# Setting the thickness of a hydrogen-capped film with (10-10) faces to reach a target minimum direct gap in Ge (P6_3/mmc)

At which thickness of a hydrogen-capped film with (10-10) faces does the minimum direct gap of Ge (P6_3/mmc) come to 0.989 eV, within 0.050 eV? We answered this with r2SCAN calculations in GPAW 26.7.0. Only 3.5, 6.9, 10.4 and 13.9 Å are available as settings for the runs.

Starting at 3.5 Å, we obtain 1.939 eV. An extreme setting was tried first. It gave a value that was too high, which left settings on one side only. The second run, with 10.4 Å, gave 1.008 eV. This meets the target within the tolerance. The search required two runs.